Target: a minimum direct gap of 1.718 eV for MoTeSe (single layer), within 0.020 eV. Calculations with HSE06@PBE in GPAW 26.7.0 search over biaxial strain in its plane. Structures were relaxed beforehand with PBEsol. Only the settings -2.4, -1.2, 0, +1.2 and +2.4 % are available for runs.

The search starts at 0 % and gets 1.978 eV.
The value exceeds the target, and the right direction is not yet clear. At −1.2 %, the result is 2.119 eV.
The last two runs, joined by a straight line, point to about +2.2 %. +2.4 % is the closest available and gives 1.719 eV.
The result lies within tolerance, and the search is complete after three runs.